**Setting biaxial strain in the (110) plane so that SrF2 (fluorite) has the wanted minimum direct gap**

The aim is to find the biaxial strain in the (110) plane at which SrF2 (fluorite) has a minimum direct gap of 7.590 eV, to within 0.009 eV. The runs use r2SCAN in Quantum ESPRESSO. The crystal structures had been relaxed with PBEsol before these calculations. Only the settings -1.6, -0.8, 0, +0.8 and +1.6 % are available, so the search is limited to these values.

The search opens with a run at -0.8 %, which gives 7.753 eV. That is too high. One run does not show which way to go, so a second run follows at -1.6 %. It gives 7.772 eV. The value moved away from the target, so we turn around and try 0 %. The result is 7.731 eV. This moved in the right direction, though not far enough. The next run is further on, at +1.6 %, and gives 7.594 eV. That result is close enough to the target of 7.590 eV, and we stop after four runs.